Which of 11 crystals of space group Immm has a maximum atomic spin moment of 2.72 μB, within 0.20 μB? We calculate the maximum atomic spin moment with PBE+U in VASP, one candidate at a time. We already know the volume per atom of each candidate from earlier calculations:

```
candidate     volume per atom (Å³)
SrEu2Ni6As6                   17.7
Gd3Zn4Ge4                     19.9
GdAl6Fe6                      14.2
Gd3Co6Sn5                     18.7
SrCa2Fe2O5                    13.8
Sr3CoSb2O9                    13.3
Cs6Gd4TlHg12                  36.2
GdCr6Ga6                      14.9
Eu2Mn3O5                      14.0
Na2La2Cr3O10                  12.1
EuPtGe2                       21.2
```

To choose, we use what earlier results show for crystals of space group Immm. Those with a larger volume per atom mostly have a larger maximum atomic spin moment as well.

We begin with SrCa2Fe2O5 and get 3.68 μB.

Too high. The next candidate should have a smaller volume per atom. We choose Na2La2Cr3O10, whose volume per atom is 12.1 Å³, and get 2.32 μB.

Draw a straight line through the last two results. It reaches the target near a volume per atom of 12.6 Å³. The closest remaining candidate is Sr3CoSb2O9 (13.3 Å³), and it gives 2.68 μB.

The search is over after three runs: this crystal is the one we were looking for.